# A crystal with the wanted minimum direct gap among crystals that contain selenium

The aim is to find, among 15 crystals that contain selenium, one with a minimum direct gap of 1.3 eV, within 0.1 eV. We calculate the minimum direct gap for one candidate at a time with AM05 in Elk. The crystal structures were relaxed with PBEsol before these calculations. The candidates and their known values of mean atomic mass are listed below.

```
candidate           mean atomic mass (u)
ZnHgSeS (P3m1)                     94.25
ScPbSe2I (I-4m2)                  107.40
ScSnSe2I (I-4m2)                   89.70
ZnCd3SeS3 (R3m)                    72.22
ZnSe (P6_3mc)                      72.18
BeCd3SeS3 (R3m)                    65.17
Cd2TeSe (P-4m2)                   107.85
BeSe (zinc blende)                 43.99
Sc2SeO2 (I4/mmm)                   40.18
MgZnSe2 (R3m)                      61.91
Cd2TeSe (R3m)                     107.85
Cd2PbSe3 (I-4m2)                  111.49
ZnSe (zinc blende)                 72.18
MgSe (rock salt)                   51.64
Sr3CaSe4 (Pm-3m)                   77.35
```

Earlier results for crystals that contain selenium show that those with a higher mean atomic mass mostly have a smaller minimum direct gap. This helps decide which candidate to try next. Starting with BeSe, we get 4.4 eV. Too high. We move to a higher mean atomic mass and try Cd2PbSe3 (111.49 u), which gives 1.0 eV. Drawing a straight line through the last two points, the target should sit near a mean atomic mass of 105.53 u. ScPbSe2I is nearest among those left, with 107.40 u, and comes out at 1.1 eV. That is too low, so next comes a crystal with a lower mean atomic mass: ZnHgSeS, at 94.25 u. It gives 0.3 eV. The rule of thumb fails for ZnHgSeS, whose result is further from the target. So the mean atomic mass alone isn't enough, and the search continues. Since that is too low, we pick ZnSe (zinc blende), whose mean atomic mass is lower at 72.18 u. Its result is 1.3 eV. That matches the target of 1.3 eV, so the search ends here.